Using r2SCAN in VASP, we look for the biaxial strain in the (001) plane that brings the volume per atom of GaAlSb2 (C2/m) to 23.52 Å³, allowing a tolerance of 0.05 Å³. Calculations are available only at the following settings: -2, -1, 0, +1 and +2 %.

At -1 %, the initial run returns 22.96 Å³. The current value is too low, and the physics offers a clear guide here: stretching a crystal usually gives it more volume. Following this, the search turns to +1 %, where the value is 23.50 Å³. With the result now inside the tolerance, the search ends. It required two runs in all.